The aim is to locate the pressure for which the mean nearest-neighbour distance of TiCu (P4/nmm) comes to 2.4889 Å within 0.0030 Å, using LDA in CP2K. We can run the calculation at 0, 3, 6 and 12 GPa and at no other setting.

At 0 GPa, the first result is 2.5428 Å.
The value so far is too high, and since pressure usually brings the atoms closer together, the next setting to try is 3 GPa, which gives 2.5277 Å.
From a straight line through the last two runs, the target should be met at around 10.7 GPa. The closest setting is 12 GPa, and it gives 2.4888 Å.
The result is within the tolerance, which ends the search after three runs.